For AlP (zinc blende), which biaxial strain in the (111) plane gives a minimum direct gap of 3.1 eV, within 0.1 eV? Each run is a revPBE calculation in FLEUR. The crystal structures were relaxed beforehand with a different method, PBEsol. The calculations can be done at 0, +1, +2 and +3 % and at no other setting.

Start at 0 %. Result: 3.4 eV. The first run used a setting at one end of the range. Its result was too high. Only settings on one side remain. The next run uses +2 % and gives 2.9 eV. Draw a straight line through the last two results. It meets the target at roughly +1.2 %. Next run: +1 %, giving 3.1 eV. That meets the tolerance, and the search stops after three runs.